For Hf2TiVN4 (Cmmm), the biaxial strain in the (001) plane is varied until the mean nearest-neighbour distance is within 0.0020 Å of 2.1511 Å. The runs use PBEsol in VASP. The available settings are limited to -1, 0, +1 and +2 %.

The first run, at +2 %, gives 2.1858 Å.

The value so far is too high. Since stretching a crystal usually moves its atoms apart, the next setting is 0 %, which gives 2.1709 Å.

The change was in the right direction but too small. A run further on, at -1 %, gives 2.1498 Å.

The result lies close enough to the target of 2.1511 Å, so no further run is needed.